# Selection of a crystal with a chosen formation energy from crystals that contain carbon

The goal is a crystal with a formation energy of -0.6751 eV/atom, within 0.0400 eV/atom, from among 11 crystals that contain carbon. Each candidate is computed separately using PBE in GPAW.

The volume per atom of each candidate is known from earlier calculations and is listed below.

```
candidate	structure	volume per atom (Å³)
Si3GeC2S2O2	P1	16.74
BaMgC2O6	R-3m	12.63
Si3Ge5C4	Pm	15.09
Hf3Al2WC2	P3m1	15.76
TaNbC2	R3m	14.11
Si5GeC6	P3m1	10.85
Cd3TeC	Pmmm	23.36
Ge11C	Cm	21.83
Ti12Si4BC	P-62m	14.46
Si16GeC3	P1	17.04
Na4PbTeC	R3m	33.04
```

The choice is guided by earlier results for crystals that contain carbon. In these, a larger volume per atom mostly accompanies a higher formation energy. The first candidate is Na4PbTeC. Its formation energy comes out as 0.0846 eV/atom. The result exceeds the target. The next candidate should have a smaller volume per atom, and Ge11C, at 21.83 Å³, is chosen. It yields 0.2112 eV/atom. The value for Ge11C went against the rule of thumb, away from the target. This shows that the volume per atom does not account for everything. The search carries on. Since the value is too high, the search moves to a smaller volume per atom. Ti12Si4BC, with 14.46 Å³, gives -0.6622 eV/atom. The result matches the target of -0.6751 eV/atom within the tolerance. This crystal is the one looked for.